### Matching a required in-plane Young's modulus within a set of single layers

The task is to find which of 8 single layers has an in-plane Young's modulus of 70 N/m, within 3 N/m. The in-plane Young's modulus is calculated for one candidate at a time with revPBE in GPAW 26.7.0. The table below collects the mean nearest-neighbour distance of all candidates, as obtained in earlier calculations.

```
candidate  mean nearest-neighbour distance (Å)
NbTe2                                     2.82
WTe2                                      2.75
TiTe2                                     2.80
WO2                                       2.06
WSeS                                      2.47
MoSeS                                     2.47
WSe2                                      2.56
WS2                                       2.43
```

Earlier results for single layers show that those with a larger mean nearest-neighbour distance mostly have a lower in-plane Young's modulus. The search uses this to choose the next candidate.

The search starts with WSe2, which gives 112 N/m.

The result is too high, so the next candidate has a larger mean nearest-neighbour distance: WTe2, with 2.75 Å. It gives 83 N/m.

With the value too high, TiTe2 follows, with a larger mean nearest-neighbour distance of 2.80 Å. It yields 40 N/m.

The search ends without a match. Based on the results so far and the rule that guided the search, the wanted crystal should have a mean nearest-neighbour distance between 2.75 Å and 2.80 Å, but none of the untried candidates falls in this range. The closest result came from WTe2, with 83 N/m.